# Selecting among crystals of space group R-3m by minimum direct gap

Among 11 crystals of space group R-3m, one with a minimum direct gap of 3.75 eV is wanted, to within 0.09 eV. The minimum direct gap is obtained for each candidate in turn with HSE06, using VASP. The geometries were taken from an earlier relaxation with PBEsol. The mean atomic mass of each candidate is already known and is listed below.

<table>
<tr><th>candidate</th><th>mean atomic mass (u)</th></tr>
<tr><td>Ba2PI</td><td>108</td></tr>
<tr><td>YInN2</td><td>58</td></tr>
<tr><td>RbScS2</td><td>49</td></tr>
<tr><td>Na3LiO2</td><td>18</td></tr>
<tr><td>K5ICl4</td><td>46</td></tr>
<tr><td>NaSbSe2</td><td>76</td></tr>
<tr><td>NaYSe2</td><td>67</td></tr>
<tr><td>Pb5Se2S3</td><td>129</td></tr>
<tr><td>NaBiSe2</td><td>97</td></tr>
<tr><td>CaSnS2</td><td>56</td></tr>
<tr><td>K4TaInCl12</td><td>49</td></tr>
</table>

Previous work on crystals of space group R-3m shows that a higher mean atomic mass usually goes with a smaller minimum direct gap. Within crystals of space group R-3m, this serves as a guide when choosing which candidate to calculate.

The first candidate is NaSbSe2, with a minimum direct gap of 1.42 eV. The result is below the target, which points to a crystal with a lower mean atomic mass. K5ICl4, whose mean atomic mass is 46 u, gives 4.72 eV. On a straight line through the two latest results, the target corresponds to a mean atomic mass of about 55 u. Among the remaining candidates CaSnS2 is nearest, with 56 u. Its value is 1.78 eV. The value is too low. A crystal with a lower mean atomic mass is taken next, RbScS2 (49 u), and gives 3.73 eV. The target is reached with RbScS2, at 3.73 eV.